# Selecting a crystal with a set minimum direct gap from crystals of space group P-3

Which of 9 crystals of space group P-3 has a minimum direct gap of 2.309 eV, within 0.200 eV? Candidates are calculated one at a time with HSE06@PBE in GPAW. Geometries were relaxed with PBEsol in a preceding step.

Each candidate is listed with its known mean atomic mass:

| candidate | mean atomic mass (u) |
|---|---|
| BaAl2Si2O8 | 28.9 |
| K2SnF6 | 34.5 |
| Mg4Ta2O9 | 40.2 |
| K2TeO3 | 42.3 |
| Ba3P6N8O6 | 35.0 |
| BaGa2Si2O8 | 35.5 |
| Na2SnAs2S6 | 46.1 |
| CsSbP2O8 | 37.1 |
| K2SnAs2S6 | 49.0 |

Earlier results for crystals of space group P-3 indicate that those with a higher mean atomic mass mostly have a smaller minimum direct gap, and the search uses this. The first candidate is CsSbP2O8, with a minimum direct gap of 5.197 eV. This is too high, so the next candidate has a higher mean atomic mass: Na2SnAs2S6, with 46.1 u. It gives 2.297 eV. With this crystal the target 2.309 eV is met, and the search ends after two runs.